Calculations with r2SCAN+D3(BJ), performed in the unnamed code, are used to locate the biaxial strain in the (100) plane at which HfPtS4 (P2/m) has a volume per atom of 20.195 Å³, within 0.050 Å³. Within this study, a crystal can be computed at -1.5, 0, +1.5 and +3 % only.

At +1.5 %, the starting point, the calculation returns 20.930 Å³. It is well established that stretching a crystal usually gives it more volume. As the current result was too high, the setting 0 % was the sensible next choice, and it returned 20.584 Å³. Drawing a straight line through the last two points places the target near -1.7 %. The run is made at -1.5 %, the nearest possible setting, and returns 20.221 Å³. With this result inside the tolerance, the search is complete after three runs.

The runs described above are gathered here in a single table, arranged in the order of their execution.

| strain (%) | volume per atom (Å³) |
|---|---|
| 1.5 | 20.930 |
| 0 | 20.584 |
| -1.5 | 20.221 |